## Search among crystals of space group P3m1 that contain selenium for a given band gap

This entry records a search among 12 crystals of space group P3m1 that contain selenium for one with a band gap of 0.52 eV, to within 0.03 eV. Candidates are calculated one after another using HSE06@PBE in GPAW. Prior to these calculations, all structures had been relaxed using r2SCAN+D3(BJ). As a guide, the mean atomic mass of each candidate is tabulated below.

| candidate | mean atomic mass (u) |
|---|---|
| Al2TeSe | 65 |
| Ga4Tl4Se7S | 105 |
| Ga4Te3Se | 93 |
| In4TeSe2S | 97 |
| ZrSnSeS3 | 64 |
| WMoSeS3 | 76 |
| SiSeS | 46 |
| Ga4TeSe2S | 75 |
| MoSeS | 69 |
| W4Se7S | 110 |
| GeSnSe3S | 77 |
| Al4TeSe2S | 53 |

For crystals of space group P3m1 that contain selenium, previous results indicate that the band gap is mostly smaller when the mean atomic mass is higher. This is used to order the candidates. The first calculation, for Al4TeSe2S, yielded 1.32 eV. Too high. Following the rule of thumb, Ga4Tl4Se7S was chosen next for its higher mean atomic mass of 105 u, and it gave 0.29 eV. Drawing a straight line through the previous two results pointed to a mean atomic mass of about 93 u. Among those left, Ga4Te3Se (93 u) was closest. Its result was 0.88 eV. A linear estimate from the last two results placed the target at a mean atomic mass of about 100 u. The nearest candidate left was In4TeSe2S (97 u), which gave 0.84 eV. After four runs, no crystal meeting the condition has been found. The results and the search rule together place the mean atomic mass of the wanted crystal between 97 u and 105 u, a range that no remaining candidate occupies. Nearest to the target of 0.52 eV was Ga4Tl4Se7S, with 0.29 eV.